This search looks for the pressure that brings the maximum zone-centre phonon frequency without LO shift of WMoSe2S2 (R3m) to 446 cm⁻¹. A deviation of up to 1 cm⁻¹ is accepted. All runs use PBE+D3(BJ) in VASP 6.6.1. The set of possible settings was limited to 0, 1, 2 and 3 GPa.

Run one is at 3 GPa, with a result of 449 cm⁻¹.
Since the first setting lies at one end of the range, a result that is too high leaves only one side open. The search moves to 2 GPa. This run gives 446 cm⁻¹.
The result falls within the tolerance. In total, the search took two runs.